Using r2SCAN in VASP, calculate the change in volume per atom of 12 point defects in crystals that contain arsenic one by one until one comes to 1.15 % within 0.20 %. Distance to the site's neighbours for each candidate, from earlier calculations:

<table>
<tr><th>candidate</th><th>crystal structure</th><th>defect</th><th>mean distance to neighbours (Å)</th></tr>
<tr><td>Sr4As2O</td><td>I4/mmm</td><td>Sb-doped, cell of 35 atoms</td><td>3.4502</td></tr>
<tr><td>In5As4P</td><td>Cm</td><td>6.67% Zn</td><td>2.4502</td></tr>
<tr><td>InAs</td><td>zinc blende</td><td>Ca-doped, cell of 32 atoms</td><td>2.8168</td></tr>
<tr><td>Mg4AsBr3Cl2</td><td>P-62m</td><td>Se-doped, cell of 30 atoms</td><td>2.5229</td></tr>
<tr><td>CdSnAs2</td><td>I-42d</td><td>Pb-doped, cell of 32 atoms</td><td>2.7105</td></tr>
<tr><td>BaPd2As2</td><td>P4/mmm</td><td>12.5% Sb</td><td>2.7702</td></tr>
<tr><td>InBBiAs</td><td>R3m</td><td>25% Se</td><td>2.4035</td></tr>
<tr><td>Al5GaAs2P4</td><td>Cm</td><td>Ge-doped, cell of 36 atoms</td><td>2.4365</td></tr>
<tr><td>Ga2InAs3</td><td>P3m1</td><td>C-doped, cell of 36 atoms</td><td>2.1405</td></tr>
<tr><td>CdAs2</td><td>I4_122</td><td>Cu-doped, cell of 24 atoms</td><td>2.4922</td></tr>
<tr><td>Al2Ga3As2P3</td><td>Cm</td><td>Sn-doped, cell of 30 atoms</td><td>2.5711</td></tr>
<tr><td>In3As2P</td><td>Imm2</td><td>6.67% Ge</td><td>2.4994</td></tr>
</table>

Within point defects in crystals that contain arsenic, earlier results suggest that a larger distance to the site's neighbours mostly means a larger change in volume per atom. Candidates picked with that in mind. Began with Ca-doped InAs and got 1.51 %. Too high, so next a crystal with a smaller distance to the site's neighbours: BaPd2As2 with 12.5% Sb (distance to the site's neighbours 2.7702 Å), which gives 2.06 %. The result for BaPd2As2 with 12.5% Sb runs counter to the rule and away from the target, which shows the distance to the site's neighbours is not all that matters. The search goes on. Going to a smaller distance to the site's neighbours because the value is too high: Sn-doped Al2Ga3As2P3, distance to the site's neighbours 2.5711 Å, result 1.85 %. Going to a smaller distance to the site's neighbours because the value is too high: In5As4P with 6.67% Zn, distance to the site's neighbours 2.4502 Å, result -1.90 %. The last two results, joined by a straight line, meet the target at a distance to the site's neighbours of about 2.5485 Å. Of the remaining crystals, Se-doped Mg4AsBr3Cl2 (2.5229 Å) is closest. It gives 1.05 %. Match found: this is the crystal that was looked for. Search closed.